**Finding the biaxial strain in the (0001) plane that gives KLiTa2O6 (R3) a target strain normal to the plane**

This brief looks for the biaxial strain in the (0001) plane at which KLiTa2O6 (R3) has a strain normal to the plane of 0.5 %, to within 0.1 %. The calculations use PBEsol and are run with the unnamed plane-wave code. For reference, the available settings are -1.5, -0.75, +0.75 and +1.5 %, and no others.

At +1.5 %, the first calculation yields -0.5 %. A value that is too low calls for a change of setting, and a crystal that is stretched in a plane usually gets thinner across it. The next choice is -0.75 %, with a result of 0.2 %. A straight line through the last two runs reaches the target at about -1.71 %. The nearest available setting is -1.5 %, which gives 0.5 %. The result meets the target within the tolerance, which ends the search after three runs.